Using GPAW with GLLB-SC, I searched for the pressure at which the band gap of Si3Ge (P3m1) comes to 0.592 eV, within 0.010 eV. All structures come from an earlier relaxation with PBEsol. The settings we could run are 0, 2, 4 and 8 GPa. Nothing in between was computed.

Starting at 0 GPa gives 0.646 eV. First run: an extreme setting, and the value is too high. There is nothing further out in that direction, so the search moves the other way. 4 GPa gives 0.528 eV. A straight line through the last two runs reaches the target at about 1.8 GPa. The nearest available setting is 2 GPa, which gives 0.587 eV. Close enough to the target of 0.592 eV. Done after three runs.